Using VASP with SCAN, we screen 14 crystals that contain carbon one by one for a density of 15.09 g/cm³ within 0.30 g/cm³.

The mean atomic mass, already known, is listed for each candidate:

\begin{tabular}{lrr}
\hline
candidate & structure & mean atomic mass (u) \\
\hline
LiC & Immm & 9 \\
Ti2AlC & R3m & 34 \\
Ti3Nb2C2N3 & R3m & 40 \\
TiC & WC type & 30 \\
Ti4SeC & I-4m2 & 47 \\
Si5Sn2C & Cmm2 & 49 \\
TaSiC2 & P3m1 & 58 \\
NbMoC2 & Pmm2 & 53 \\
K2PtC2 & P-3m1 & 59 \\
Ta4CN3 & Pm-3m & 97 \\
Ti4MoCN4 & R3m & 36 \\
TiTaC & P-3m1 & 80 \\
Ta4NbCr3C4 & Pm & 85 \\
Si2C & I4\_1/amd & 23 \\
\hline
\end{tabular}

Earlier results show that crystals that contain carbon with a higher mean atomic mass mostly have a higher density. The selection follows this trend.

1. LiC is tried first, with a density of 1.36 g/cm³.
2. This is too low, so a crystal with a higher mean atomic mass follows: Ta4CN3 (97 u), giving 15.16 g/cm³.

This crystal meets the target of 15.09 g/cm³, ending the search after two runs.